**Finding the biaxial strain in the (111) plane that gives ScSe (rock salt) a chosen density**

Using VASP 6.6.1 with HSE06, we search for the biaxial strain in the (111) plane at which the density of ScSe (rock salt) equals 5.123 g/cm³ within 0.009 g/cm³. Calculations can only be run at the following settings: -4.5, -3, -1.5 and 0 %.

A first run at -3 % yields 5.225 g/cm³. The value so far is too high. Since stretching a crystal usually lowers its density, the next setting should be 0 %, which gives 5.118 g/cm³. This result is close enough to the target, so no further runs are needed. If we interpolate between the runs, exactly 5.123 g/cm³ corresponds to about -0.14 %.